C (diamond): setting the mean nearest-neighbour distance by biaxial strain in the (001) plane

Calculations with PBEsol, run in ABINIT 10.8.3, are used to find the biaxial strain in the (001) plane at which C (diamond) has a mean nearest-neighbour distance of 1.559 Å to within 0.002 Å. Only the following settings can be calculated: -2.4, -1.2, 0, +1.2 and +2.4 %.

Starting at +1.2 % gives 1.552 Å. With the result too low and given that stretching a crystal usually moves its atoms apart, the search moves to +2.4 %: 1.563 Å. The search ends without a match. The target of 1.559 Å falls between the results for neighbouring settings +1.2 % and +2.4 %, yet both miss the tolerance. +2.4 % comes closest, with 1.563 Å, and linear interpolation puts the target near +2.0 %.